Calculations with r2SCAN+rVV10, performed in VASP 6.6.1, are used to locate the biaxial strain in the (001) plane at which InSe (C2/m) has a mean nearest-neighbour distance of 2.686 Å, within 0.001 Å. Within this study, a crystal can be computed at 0, +1.2, +2.4 and +3.6 % only.

A first calculation at 0 % yields 2.680 Å. It is well established that stretching a crystal usually moves its atoms apart. As the current result was too low, the setting +1.2 % was the sensible next choice, and it returned 2.682 Å. A straight line through the last two runs reaches the target at about +3.6 %. The nearest available setting is +3.6 %, which gives 2.691 Å. The two latest results, joined by a straight line, suggest about +2.3 %. At +2.4 %, the closest available value, the calculation gives 2.686 Å. The value is acceptably close to 2.686 Å, and no further runs are required.